The question here is which strain along [100] under uniaxial stress brings the density of In6Se7 (P2_1/m) to 5.790 g/cm³ within 0.004 g/cm³, and we address it with PBE in VASP. Because the runs could be performed only at -2, -1, 0, +1 and +2 %, the search for the wanted value is restricted to these settings.

The search opens with a run at 0 %, which gives 5.829 g/cm³. The value so far was too high. Because stretching a crystal usually lowers its density, the next run used +1 %, which gave 5.809 g/cm³. A linear estimate from the last two runs points to about +2.0 %, so we run at +2 %, the closest available setting, and obtain 5.787 g/cm³. This lies within the tolerance, so the search ends here.